Among 9 crystals of two elements, I searched for one with a minimum direct gap of 2.06 eV, to within 0.02 eV, calculating candidates one by one with LDA in Elk. The geometries come from an earlier relaxation with r2SCAN+rVV10. I already have the mean atomic mass for all candidates, as follows.

```
candidate,structure,mean atomic mass (u)
PbSe,P4/nmm,143.1
MoSe2,R3m,84.6
Se2C,Pa-3,56.7
WS2,P6_3/mmc,82.7
SiH,P-3m1,14.5
WSe2,P6_3/mmc,113.9
HfS2,CdI2 type,80.9
TlI,CsCl type,165.6
SnO,Pmn2_1,67.4
```

I rely on a trend seen in earlier results for crystals of two elements: those with a higher mean atomic mass mostly have a smaller minimum direct gap. The first candidate is WS2, and its minimum direct gap comes out as 1.75 eV. The result is too low. Next is SnO, whose mean atomic mass is lower at 67.4 u, and it gives 2.05 eV. This crystal meets the target within the tolerance, and I stopped after two runs.